Which share of Si replaced by P gives Si8GeC7 (Pm) a lattice parameter a of 7.5778 Å, within 0.0040 Å? Runs with PBE in the unnamed plane-wave code settle this. We may carry out runs at 0, 3.12, 6.25 and 12.5 % and at no intermediate or additional settings.

At 3.12 % the result is 7.6510 Å. The result is too high. To find the direction a second run is needed: at 6.25 % it gives 7.6364 Å. The last step went the right way but not far enough, so we go on to 12.5 %. It gives 7.5805 Å. This falls within the tolerance, which ends the search.

The table below lists every run described above, in the order in which it was carried out.

| share replaced (%) | a (Å) |
|---|---|
| 3.12 | 7.6510 |
| 6.25 | 7.6364 |
| 12.5 | 7.5805 |